Calculations with PBE in Quantum ESPRESSO were used to find the share of Co replaced by Ru that brings the lattice parameter b of Co3Ni2Si10 (Immm) to 5.61 Å within 0.02 Å. Calculations are available only at 0, 33.3, 66.7 and 100 %.

At 100 %, the first calculation yields 5.79 Å. A value that is too high at the very end of the range leaves only the settings on one side to be tried, and the search accordingly moved to 33.3 %, where the result was 5.51 Å. A linear estimate based on the last two runs gives about 57 %. Of the available settings, 66.7 % is closest. It yields 5.62 Å. This value lies within the tolerance of the target, and the search stops here.